A target maximum zone-centre phonon frequency without LO shift among crystals that contain lithium

Among 12 crystals that contain lithium, I looked for one with a maximum zone-centre phonon frequency without LO shift of 272.5 cm⁻¹, within 10.0 cm⁻¹. I calculated the maximum zone-centre phonon frequency without LO shift with vdW-DF-cx in SIESTA, one candidate at a time.

From earlier calculations I already have the volume per atom of every candidate. They are listed here:

\begin{tabular}{lrr}
\hline
candidate & structure & volume per atom (Å³) \\
\hline
LiF & wurtzite & 10.7 \\
LiNbCl6 & R-3 & 22.7 \\
LiCl & wurtzite & 21.4 \\
SrLi2 & cubic Laves & 31.9 \\
LiZrAlPd & F-43m & 15.9 \\
LiMgAl & half-Heusler & 21.6 \\
Li2CuSb & Heusler & 15.6 \\
LiSbTe2 & P-3m1 & 28.1 \\
Li2TaSbO6 & R3 & 10.7 \\
LiCoO2 & R-3m & 8.1 \\
LiMgCd & half-Heusler & 21.7 \\
LiBiSO & P4/nmm & 16.7 \\
\hline
\end{tabular}

In my earlier results for crystals that contain lithium, those with a larger volume per atom mostly have a lower maximum zone-centre phonon frequency without LO shift. I used this to guide the choice, but only within crystals that contain lithium.

I started with LiF, whose maximum zone-centre phonon frequency without LO shift came out as 508.2 cm⁻¹. The value lies above the target, so I went on to LiMgCd, whose volume per atom is larger (21.7 Å³). It gave 397.2 cm⁻¹. Since the result was too high, the next candidate needed a larger volume per atom. I chose LiSbTe2, with 28.1 Å³, and got 280.0 cm⁻¹. With this result within the tolerance, the search is over after three runs, and this is the crystal I was after.